## Screening crystals that contain indium for a prescribed density

We search 9 crystals that contain indium for a density of 6.119 g/cm³, allowing a tolerance of 0.100 g/cm³. Each candidate is treated individually with VASP at the rev-vdW-DF2 level.

For every candidate, the mean atomic mass is available beforehand and is summarized in the table.

```
candidate   structure  mean atomic mass (u)
KInH2O2          Amm2                    31
InGeSb3Te7       P3m1                   120
In2Se3           R-3m                    93
InB4P5            R3m                    31
InCuSe2         I-42d                    84
InB5P2N4           Cm                    24
InPbSe           R-3m                   134
In2Se3            R3m                    93
Al3InB2N6        P3m1                    25
```

Earlier results for crystals that contain indium show that those with a higher mean atomic mass mostly also have a higher density. This tendency guides the choice of candidates.

We begin with InGeSb3Te7, for which the density comes out as 6.384 g/cm³. This result is too high, so a crystal with a lower mean atomic mass is chosen next: In2Se3 (R-3m), with a mean atomic mass of 93 u. It gives 6.080 g/cm³. Accordingly, this is the crystal in question, and the search ends here.